The task here is to pick out, from 8 crystals that contain gallium, one with a minimum direct gap of 0.41 eV to within 0.06 eV. The minimum direct gap is calculated one crystal after another, using r2SCAN in VASP. Earlier calculations give the volume per atom of every candidate, listed below.

```
candidate    structure  volume per atom (Å³)
Al2GaInN4        P-42m                11.843
Ga2InP3         P6_3mc                22.034
AlGaIn2AsP3         Cm                23.514
GaIn2AsP2           Cc                24.580
GaB2Sb2As         Imm2                19.595
Sc3Al4GaN8          Cm                11.924
Ga4In3As5P2        R3m                24.431
Ga2InN3           P3m1                12.801
```

The choice leans on earlier results for crystals that contain gallium, where a larger volume per atom has mostly meant a smaller minimum direct gap.

Al2GaInN4 goes first and comes out at 2.38 eV. That's too high, so next is a crystal with a larger volume per atom: Ga2InP3, at 22.034 Å³. It gives 1.29 eV. The result is above the target, so the next candidate should have a larger volume per atom. Ga4In3As5P2 has 24.431 Å³ and comes out at 0.42 eV. This result fits, so this crystal is the answer and the search ends.